The search covers 12 crystals that contain boron and stops at one whose volume per atom is 10.4 Å³, within 0.7 Å³. Calculations use PBE in VASP 6.6.1, one candidate per run. The known mean atomic mass of the candidates is as follows.

```
candidate  structure  mean atomic mass (u)
Ba2BCl        P4/mmm                    80
BBr2        I4_1/amd                    57
B2P             Cmmm                    18
PbB2          P4/nmm                    76
PtB10          P-62m                    28
CaB3F4         Im-3m                    19
Ru3B2          Pm-3m                    65
PbB           P4/nmm                   109
Sr3B2         P6/mmm                    57
Hf3B2          Pm-3m                   111
BBi2            Pnnm                   143
ScB2N3          R-3m                    18
```

The choice of candidate follows a trend from earlier results for crystals that contain boron: where the mean atomic mass is higher, the volume per atom is mostly larger as well.

The first run, for Hf3B2, yields a volume per atom of 17.4 Å³.

The result is too high, so the next candidate has a lower mean atomic mass: PbB2, with 76 u. It gives 14.7 Å³.

The last two results define a straight line that meets the target at a mean atomic mass of about 20 u. The nearest remaining candidate, CaB3F4 at 19 u, yields 12.1 Å³.

Too high. The next candidate, B2P, has a lower mean atomic mass of 18 u and gives 10.6 Å³.

This crystal is the one that was looked for, and the search ends after four runs.